Among 10 crystals that contain rubidium, we want one whose longitudinal speed of sound comes to 4.08 km/s, within 0.06 km/s. The calculations use MACE-MPA-0+D3(BJ) in MACE, one candidate at a time.

For every candidate, the mean atomic mass is known in advance:

```
candidate,mean atomic mass (u)
RbLiNb2O6 (R3),37.42
RbKS3 (Cmc2_1),44.15
CsRbAs2O4 (Pmc2_1),54.03
CsRbSnBr6 (F-43m),90.72
CsRbO2 (Pmmm),62.59
CsRb3As4O8 (Pm),51.06
Cs3RbAs4O8 (Pm),56.99
Rb3AuO2 (R-3c),80.90
Rb2CdSeSO6 (R-3m),44.58
RbScHf2O6 (Amm2),58.34
```

Here is a helpful pattern from earlier results: among crystals that contain rubidium, the longitudinal speed of sound mostly falls as the mean atomic mass rises. So we let the mean atomic mass guide our choice.

Our first candidate, Cs3RbAs4O8, gives 2.63 km/s.

The value is below the target. We move to a lower mean atomic mass and pick RbLiNb2O6, with 37.42 u, which gives 4.11 km/s.

This is the one we were after, with the target of 4.08 km/s met, and the search ends after two runs.